## Crystals that contain scandium screened by formation energy

One candidate at a time, LDA calculations in GPAW 26.7.0 give the formation energy of 11 crystals that contain scandium until one reaches −1.62 eV/atom, within 0.10 eV/atom. The mean nearest-neighbour distance of every candidate is known from earlier calculations and listed below.

| candidate | mean nearest-neighbour distance (Å) |
|---|---|
| ScCu2Si2 (I4/mmm) | 2.400 |
| Ba2ScSbS6 (Fm-3m) | 2.647 |
| KScTi2O6 (Fm-3m) | 2.057 |
| Sc2GaInO6 (P-3m1) | 2.036 |
| LaScO3 (P3m1) | 2.159 |
| YSc2InN4 (P4mm) | 2.201 |
| Sc2GeTe2Se2 (Imm2) | 2.670 |
| ScRhS (half-Heusler) | 2.516 |
| ScAlN2 (P4/nmm) | 2.002 |
| ScGaAg2 (Heusler) | 2.778 |
| ScAlO3 (R32) | 1.939 |

For crystals that contain scandium, a larger mean nearest-neighbour distance has mostly come with a higher formation energy in earlier results, and the choice uses this.

ScAlN2 comes first, with a formation energy of −1.86 eV/atom. To bring the value up, the next candidate has a larger mean nearest-neighbour distance: KScTi2O6 (2.057 Å). It returns −3.02 eV/atom. The result for KScTi2O6 moved away from the target, against the rule of thumb. Mean nearest-neighbour distance is not all that counts. To bring the value up, the next candidate has a larger mean nearest-neighbour distance: ScCu2Si2 (2.400 Å). It returns −0.57 eV/atom. A straight line through the last two results puts the target at a mean nearest-neighbour distance of about 2.253 Å. Closest among those left is YSc2InN4 (2.201 Å), which gives −1.62 eV/atom. That matches −1.62 eV/atom within the tolerance, so this is the crystal.